Goal: find which of 8 crystals of space group P3m1 has a density of 5.67 g/cm³, within 0.09 g/cm³. Candidates are calculated one at a time with Stillinger-Weber in LAMMPS.

For guidance, the table gives the mean atomic mass of every candidate, already known.

| candidate | mean atomic mass (u) |
|---|---|
| ZnCdHg2Te2S2 | 112.3 |
| Zn3TeSeS | 72.5 |
| Zn5HgTeS5 | 67.9 |
| Cd3Hg5S8 | 99.8 |
| ZnHg3Te2S2 | 123.3 |
| Zn5Hg3S8 | 74.1 |
| Hg2TeS | 140.2 |
| Zn2CdSe2S | 72.2 |

Earlier results for crystals of space group P3m1 show that those with a higher mean atomic mass mostly have a higher density. This guides the choice.

Cd3Hg5S8 comes first and gives 6.62 g/cm³.

Too high. We move to a lower mean atomic mass and take Zn3TeSeS (72.5 u), which gives 5.06 g/cm³.

The value falls short, so we choose a higher mean atomic mass. Zn5Hg3S8, with 74.1 u, gives 5.67 g/cm³.

This crystal is therefore the one looked for. Search complete after three runs.